We sought the pressure at which the lattice parameter a of GaBSbP (P3m1) reaches 3.7178 Å, within 0.0040 Å, using PBEsol calculations in Quantum ESPRESSO 7.5. Within this study, runs can be made at 0, 1.5, 3 and 6 GPa and at no other setting.

A first calculation at 0 GPa results in 3.7366 Å.
At this stage the result was too high. It is known that pressure usually shortens the lattice parameters, so 3 GPa was chosen next, giving 3.6999 Å.
From a straight line through the two most recent points, the target lies at roughly 1.5 GPa. At 1.5 GPa, the closest setting available, we obtain 3.7167 Å.
This lies within the tolerance, and the search for 3.7178 Å ended after three runs.

In the following table, the runs are collected in the order in which they were carried out.

| pressure (GPa) | a (Å) |
|---|---|
| 0 | 3.7366 |
| 3 | 3.6999 |
| 1.5 | 3.7167 |